# Identification of a crystal with a specified formation energy among crystals that contain magnesium

A crystal with a formation energy of -1.9806 eV/atom, within a tolerance of 0.0900 eV/atom, is sought among 13 crystals that contain magnesium. Calculations are performed one crystal at a time, with PW91 in SIESTA 5.4.2. Values of mean nearest-neighbour distance from earlier calculations are given for all candidates in the following table.

\begin{tabular}{lrr}
\hline
candidate & structure & mean nearest-neighbour distance (Å) \\
\hline
Mg2ZnO3 & Immm & 2.135 \\
MgZnGa4O8 & F-43m & 2.009 \\
Mg3CdO4 & P3m1 & 2.026 \\
Mg2ZnCdO4 & P4/mmm & 2.231 \\
MgReBiSb & I4/mmm & 2.951 \\
Mg2Zn2SnO5 & R3m & 2.038 \\
MgZn2N2 & P-3m1 & 2.111 \\
MgSc4ZnO8 & F-43m & 2.072 \\
Mg3TeSeS & P3m1 & 2.586 \\
MgZn4SeS4 & R3m & 2.393 \\
Li2MgPb & P6\_3/mmc & 2.885 \\
Mg3CdO4 & Cm & 2.027 \\
MgZnO2 & R-3m & 2.139 \\
\hline
\end{tabular}

For crystals that contain magnesium, earlier results indicate that the formation energy is mostly higher where the mean nearest-neighbour distance is larger. The candidates are chosen on this basis. Starting with Li2MgPb, a value of -0.2392 eV/atom was obtained. To bring the value down, the search moved to a smaller mean nearest-neighbour distance: MgZn4SeS4, with 2.393 Å, gave -0.9305 eV/atom. As the last result is too high, MgSc4ZnO8, with a smaller mean nearest-neighbour distance (2.072 Å), was calculated next and gave -3.2464 eV/atom. A linear estimate from the last two points places the target near a mean nearest-neighbour distance of 2.247 Å. The closest remaining candidate is Mg2ZnCdO4, at 2.231 Å, which yielded -1.9758 eV/atom. The result lies within the tolerance, and the crystal is taken as the one that was looked for.